**Matching a set formation energy among crystals that contain molybdenum**

The task is to find, among 12 crystals that contain molybdenum, one whose formation energy is −0.29 eV/atom within 0.02 eV/atom. Calculations use rev-vdW-DF2 in VASP 6.6.1, one crystal at a time.

Candidates and their volume per atom, known from earlier calculations:

\begin{tabular}{lr}
\hline
candidate & volume per atom (Å³) \\
\hline
TaMo3Te7Se (P3m1) & 25.0 \\
TaMo3Te8 (P-6m2) & 25.7 \\
PtMoSe4 (P2/m) & 21.2 \\
TiWMo2Se8 (Pmm2) & 20.7 \\
HfMoTe4 (P-6m2) & 27.5 \\
MoO2 (I4\_1/amd) & 12.9 \\
Mo4Te2SeS5 (P3m1) & 19.8 \\
ReMoSe2S2 (P3m1) & 18.8 \\
Mo4Te6SeS (P3m1) & 23.7 \\
Mo4Te7S (P3m1) & 24.3 \\
Ta4MoN4Cl4 (P3m1) & 16.7 \\
Mo4Te3Se4S (Pm) & 22.0 \\
\hline
\end{tabular}

Among crystals that contain molybdenum, a larger volume per atom has mostly gone with a higher formation energy in earlier results, and the choice follows this.

The first candidate is TaMo3Te8. Its formation energy comes out at −0.26 eV/atom.

Above the target. A smaller volume per atom is tried with TaMo3Te7Se (25.0 Å³), which gives −0.30 eV/atom.

This is the crystal that was sought, and the search ends.